My question here is simple: what biaxial strain in the (11-20) plane brings the minimum direct gap of AlGaO3 (R3m) to 2.67 eV, give or take 0.01 eV? To find out, I ran PBE calculations in CP2K. The settings available to me were limited to -1.6, -0.8, 0, +0.8 and +1.6 %.

I started at 0 % and got 2.77 eV. Since the value is too high and one run cannot show the direction, I added a run at +0.8 %. It gives 2.72 eV. Drawing a straight line through the last two results, I expect the target near +1.60 %. I ran the closest available setting, +1.6 %, and got 2.67 eV. That is close enough to the target of 2.67 eV, so the search ends after three runs.